Using VASP with PBE, 9 films that contain yttrium are screened one at a time for a surface energy of 1.9 J/m², within 0.1 J/m². The table below lists the mean nearest-neighbour distance of each candidate, taken from earlier calculations.

| candidate | crystal structure | film | mean nearest-neighbour distance (Å) |
|---|---|---|---|
| YSc2In2N5(100) | C2/m | 19.0 Å | 2.24 |
| YIn2N3(001) | Immm | 5.0 Å | 2.35 |
| YFe2B2(100) | I4/mmm | 5.4 Å | 2.10 |
| Y2Pt2BiSb(11-20) | R3m | 4.7 Å | 2.72 |
| Y3Al2(100) | P4_2/mnm | 16.5 Å | 2.99 |
| YSc2Al2N5(100) | C2/m | 18.4 Å | 2.06 |
| YS(001) | rock salt | 16.6 Å | 2.70 |
| YScO3(11-20) | P3m1 | 3.5 Å | 2.02 |
| Y2Te2O(11-20) | P-6m2 | 6.0 Å | 2.60 |

Earlier results for films that contain yttrium show that those with a larger mean nearest-neighbour distance mostly have a lower surface energy. This guides the choice of candidates.

YFe2B2(100) was calculated first and gives 2.6 J/m².

Too high. Moving to a larger mean nearest-neighbour distance, the next candidate is YIn2N3(001) (2.35 Å), which gives 1.9 J/m².

That matches the target of 1.9 J/m², and the search ends after two runs.